# How we set the lattice parameter a of Pt2SiGe (Pm) by changing the pressure

The question was at which pressure the lattice parameter a of Pt2SiGe (Pm) would reach 5.6293 Å, within 0.0030 Å, and we answered it with PBEsol calculations in the unnamed plane-wave code. Only the settings 0, 2, 4 and 6 GPa are admissible for the calculations.

The first run, at 0 GPa, gave 5.6843 Å.

Since pressure usually shortens the lattice parameters, and our value was too high, we went to 2 GPa next. It came out at 5.6646 Å.

The linear estimate from the last two runs put the target at about 5.6 GPa, so we went to 6 GPa, the nearest available setting. That gave 5.6293 Å.

This result was close enough to the target of 5.6293 Å, and the search ended after three runs.